Calculations with GFN1-xTB in tblite are used to find the biaxial strain in the (0001) plane for which B2PN (R3m) attains a volume per atom of 9.21 Å³, to within 0.03 Å³. The settings considered here are restricted to 0, +1, +2 and +3 %.

The first run, at 0 %, yields 8.97 Å³. It is known that stretching a crystal usually gives it more volume. With the current value too low, the calculation was therefore repeated at +2 %, which yielded 9.27 Å³. Since the target is bracketed by the runs at 0 % and +2 %, an intermediate setting, +1 %, is chosen. It yields 9.12 Å³. Between the neighbouring settings +1 % and +2 %, the computed values pass the target of 9.21 Å³, but neither is within the tolerance. The smallest deviation is found for +2 %, at 9.27 Å³. Interpolating linearly between the two gives an estimate of about +1.6 % for the target.